The aim was to find the biaxial strain in the (001) plane at which MgTl (CsCl type) attained a mean nearest-neighbour distance of 3.1448 Å within 0.0004 Å. Calculations were performed with PET-MAD-S 1.6 in UPET. Only the settings -0.75, 0, +0.75 and +1.5 % were available for the calculations.

The search began at 0 %, which gave 3.1457 Å.

It is known that stretching a crystal usually moves its atoms apart. As the current value was too high, −0.75 % was tried next and yielded 3.1448 Å.

This value fell within the tolerance, so the search was concluded after two runs.